Finding the right mean nearest-neighbour distance among crystals of space group Pm-3m

This section looks for a crystal among 14 crystals of space group Pm-3m whose mean nearest-neighbour distance is 2.8085 Å, give or take 0.0500 Å. Candidates are calculated one by one with r2SCAN in GPAW.

The mean atomic mass is already known for each candidate and is listed below.

```json
[
  {"candidate": "Na3LiH4", "mean atomic mass (u)": 10.0},
  {"candidate": "CaGa6", "mean atomic mass (u)": 65.5},
  {"candidate": "Ca3PbO", "mean atomic mass (u)": 68.7},
  {"candidate": "Sc4AsP3", "mean atomic mass (u)": 43.5},
  {"candidate": "CaB6", "mean atomic mass (u)": 15.0},
  {"candidate": "Cd3PbS4", "mean atomic mass (u)": 84.1},
  {"candidate": "K3AuO", "mean atomic mass (u)": 66.1},
  {"candidate": "Cs3RbH4", "mean atomic mass (u)": 61.0},
  {"candidate": "BaB6", "mean atomic mass (u)": 28.9},
  {"candidate": "CaAl6", "mean atomic mass (u)": 28.9},
  {"candidate": "MgPb3Se4", "mean atomic mass (u)": 120.2},
  {"candidate": "Lu3AlC", "mean atomic mass (u)": 112.8},
  {"candidate": "NaLi3I4", "mean atomic mass (u)": 68.9},
  {"candidate": "Sn4Se3S", "mean atomic mass (u)": 93.0}
]
```

The choice is guided by earlier results for crystals of space group Pm-3m: those whose mean atomic mass is higher mostly have a mean nearest-neighbour distance that is larger.

1. Starting with Ca3PbO, the calculation gives 2.6231 Å.
2. Too low, so a higher mean atomic mass is called for. The next choice is Cd3PbS4, at 84.1 u, and it yields 2.7929 Å.

That settles it: this is the crystal the search set out to find.